This section determines, by calculation with PBE in Quantum ESPRESSO, the pressure that gives BaSc2TiO6 (R32) a mean nearest-neighbour distance of 1.9791 Å to within 0.0009 Å. At settings other than 0, 2.5, 5 and 10 GPa, no runs could be done.

The calculation at 2.5 GPa serves as a starting point and gives 1.9834 Å. It is known that pressure usually brings the atoms closer together. With the current value too high, the search therefore moves to 5 GPa, where the result is 1.9788 Å. The deviation from the target is now within the tolerance, and the search is concluded.